# The volume per atom of Ga5SbAs4 (Cm) as a function of strain along [010] under uniaxial stress: locating the target

The question for Ga5SbAs4 (Cm) is at which strain along [010] under uniaxial stress its volume per atom reaches 24.772 Å³, within 0.030 Å³. We are answering it with PET-OMat-S calculations in UPET. Only -1.5, 0, +1.5 and +3 % are open to us as settings for the runs.

We started at 0 % and got 24.994 Å³.

So far the result is too high. Since stretching a crystal usually gives it more volume, we moved to -1.5 % next, and that gave 24.785 Å³. That result falls inside the tolerance, which completes the search.